The question here is which of 12 crystals that contain tungsten has a density of states near the Fermi level of 0.496 states/eV per atom, within 0.020 states/eV per atom. We calculate the density of states near the Fermi level for one candidate at a time with revPBE in GPAW 26.7.0. All geometries were relaxed with r2SCAN beforehand. The table below gives the mean atomic mass of each candidate, which is known beforehand.

| candidate | structure | mean atomic mass (u) |
|---|---|---|
| TaNbWC3 | I4mm | 82.29 |
| PtIrRuW | Pmm2 | 168.05 |
| NbPtIrW | Pmm2 | 166.01 |
| TaPtIrW | Pmm2 | 188.02 |
| TaWC2 | Pmm2 | 97.20 |
| HfTaWC3 | I4mm | 96.55 |
| WMo | Cmme | 139.90 |
| PtIrWMo | Pmm2 | 166.77 |
| NbPtIrW5 | Pmm2 | 174.93 |
| VWO5 | I4mm | 44.97 |
| NbW2Mo3 | Cmm2 | 124.74 |
| WSiGe | Fdd2 | 94.85 |

Earlier results for crystals that contain tungsten show that those with a higher mean atomic mass mostly have a higher density of states near the Fermi level. We use that to pick the next candidate. The first candidate is NbPtIrW5, and its density of states near the Fermi level comes out as 1.045 states/eV per atom. That is too high. The next candidate, VWO5, has a lower mean atomic mass (44.97 u) and gives 0.321 states/eV per atom. A straight line through the last two results puts the target at a mean atomic mass of about 76.38 u. Of the candidates left, TaNbWC3 comes nearest (82.29 u), and it gives 0.377 states/eV per atom. Drawing a straight line through the last two points, the target should be near a mean atomic mass of 161.60 u. We take NbPtIrW (166.01 u), the nearest one left, and get 0.694 states/eV per atom. A linear estimate from the last two results points to a mean atomic mass of roughly 113.72 u. The closest remaining candidate is NbW2Mo3, at 124.74 u, which gives 0.494 states/eV per atom. This crystal meets the target of 0.496 states/eV per atom within the tolerance, and the search ends.